The question was at which share of Pb replaced by Sn the band gap of MgPb4Te2Se3 (Cm) reaches 0.27 eV, to within 0.03 eV. I've tried to answer it with PBE calculations in VASP 6.6.1. Bear in mind that the only settings available for runs are 0, 25, 50, 75 and 100 %.

A first calculation at 0 % came out at 0.81 eV.

The first run used a setting at one end of the range, and its result was too high. That leaves only the settings on one side, so I tried 25 % next, which gave 0.48 eV.

Fitting a straight line to the last two runs points to about 41 %. The run at 50 %, as close to that as the settings allow, gave 0.42 eV.

Still short of the target, though heading the right way, so I pushed on to 75 % and got 0.28 eV.

That falls within the tolerance, so no further runs were needed.